The question was which of 11 crystals of four elements comes to a band gap of 2.22 eV, within 0.06 eV. I calculated the band gap one candidate at a time with B3LYP in VASP. The geometries come from an earlier relaxation with HSE06, not from these calculations.

The mean atomic mass was known beforehand for all candidates, and I have listed it in the table below.

| candidate | structure | mean atomic mass (u) |
|---|---|---|
| CuBSeS | P-4 | 46.35 |
| ZnCdPbSe3 | P3m1 | 103.65 |
| CuBSeS | I2_12_12_1 | 46.35 |
| Ba2LaRuO6 | R-3 | 61.06 |
| MgZnPbSe3 | P3m1 | 88.97 |
| In6TeSe2S12 | I4/m | 64.72 |
| ZnAg2SiTe4 | I-4 | 102.45 |
| ZnSnPbSe3 | P3m1 | 104.70 |
| Al4GaSb3P2 | Imm2 | 60.49 |
| ZnHgPbSe3 | P3m1 | 118.35 |
| Ba2LuRuO6 | Fm-3m | 64.67 |

Earlier results for crystals of four elements show that those with a higher mean atomic mass mostly have a smaller band gap, and I used this to guide the choice. The first candidate was CuBSeS (P-4), with a band gap of 3.12 eV. To bring the value down, the next candidate needed a higher mean atomic mass, so I took MgZnPbSe3 (88.97 u), which gave 2.25 eV. This is therefore the crystal the search was meant to find, reached after two runs.